The question here is at which pressure the lattice parameter b of Ta2O5 (C2/c) reaches 4.829 Å, within 0.007 Å. Calculations with r2SCAN+rVV10+SOC in the unnamed plane-wave code are used to answer it. Runs are possible at 0, 3, 6 and 9 GPa and at no other setting.

A first run at 9 GPa gives 4.756 Å.

With the result too low, the choice of the next setting follows from the fact that pressure usually shortens the lattice parameters. Running 6 GPa gives 4.780 Å.

Drawing a straight line through the last two results gives about -0.1 GPa for the target. The closest setting that can be run is 0 GPa. It gives 4.842 Å.

With the target between the results at 0 GPa and 6 GPa, the run at 3 GPa comes next and gives 4.808 Å.

Between 0 GPa and 3 GPa, two adjacent settings, the result passes through 4.829 Å, yet neither setting lands within the tolerance. The closest result is 4.842 Å, from 0 GPa. A linear estimate places 4.829 Å at roughly 1.1 GPa.